The task is to find the pressure at which the minimum direct gap of K2Te (antifluorite) reaches 2.966 eV, within 0.030 eV. Each run is an r2SCAN calculation in VASP 6.6.1. Runs are available only at the following settings: 0, 1, 2 and 4 GPa.

The first run, at 0 GPa, gives 2.638 eV.

With the first run at an end of the range and its value too low, only one direction is left to explore. The workflow continues with 1 GPa: 2.808 eV.

The linear estimate from the last two runs is about 1.9 GPa. The run at 2 GPa, the closest available setting, gives 2.950 eV.

The target of 2.966 eV is met within the tolerance after three runs.